For HfRhGe (P-62m), the aim is to locate the share of Ge replaced by Si at which the density equals 11.46 g/cm³ within 0.05 g/cm³. The runs below were done with PBEsol in CP2K 2026.2. For this question the available runs cover 0, 33.3, 66.7 and 100 % only.

Starting at 0 %, the calculation gives 12.08 g/cm³. Too high at the extreme setting, so the next run moves inward. At 33.3 % the result is 11.74 g/cm³. By a linear estimate from the last two runs, the target should lie near 61 %. Using the closest available setting, 66.7 %, gives 11.45 g/cm³. The result lies within the allowed deviation from the target, so the search ends after three runs.

The table that follows lists each of these runs in turn, in the order they were made.

```
share replaced (%)  density (g/cm³)
0                             12.08
33.3                          11.74
66.7                          11.45
```